This search uses SevenNet-0 in SevenNet 0.13.0 to find out at which strain along [001] under uniaxial stress the maximum zone-centre phonon frequency without LO shift of LaFeSi (P4/nmm) comes to 387.96 cm⁻¹, within 0.50 cm⁻¹. Runs can be done only at -4.5, -3, -1.5 and 0 %, and at no other settings.

Run one is at 0 % and comes out at 389.01 cm⁻¹. Run one used an extreme setting, and its value was too high. That leaves settings on one side only, and -3 % comes next, giving 383.12 cm⁻¹. The results at -3 % and 0 % bracket the target. A run at -1.5 %, between them, gives 386.32 cm⁻¹. Between -1.5 % and 0 %, two adjacent settings, the result passes 387.96 cm⁻¹, yet neither one lands within tolerance. The nearest is 0 %, giving 389.01 cm⁻¹. A linear estimate places the crossing near -0.6 %.